Setting the density of Al3Cu2Rh (Fmm2) by varying the pressure

We ask at which pressure the density of Al3Cu2Rh (Fmm2) reaches 6.43 g/cm³, within 0.02 g/cm³. We answer this with r2SCAN calculations in VASP. Calculations are available only at 0, 2.5, 5 and 10 GPa.

We start at 0 GPa. This gives 6.25 g/cm³.

The current result is too low. It is known that pressure raises the density. This points to 2.5 GPa, which yields 6.36 g/cm³.

A linear estimate places the target near 4.1 GPa. The closest available setting is 5 GPa. The run gives 6.48 g/cm³.

Settings 2.5 GPa and 5 GPa are adjacent, and their results enclose the target of 6.43 g/cm³. Neither is within the tolerance. The search therefore ends without a match. The nearest result is 6.48 g/cm³, obtained with 5 GPa. Interpolation suggests about 4.0 GPa.